The question addressed here is at which biaxial strain in the (010) plane the density of La2IrSn4 (Amm2) comes to 8.01 g/cm³, allowing a deviation of 0.01 g/cm³. Calculations with SevenNet-0, run in SevenNet 0.13.0, are used to answer it. Runs can be carried out at 0, +1, +2 and +3 % and at no other settings.

A first calculation at 0 % returns 8.23 g/cm³. The value so far was too high, and since stretching a crystal usually lowers its density, the search moved to +2 %, which gave 8.08 g/cm³. According to a linear estimate based on the last two runs, the target is reached at about +2.9 %. The nearest available setting is +3 %, where the result is 8.01 g/cm³. This meets the target of 8.01 g/cm³ within the tolerance, and the search stopped after three runs in total.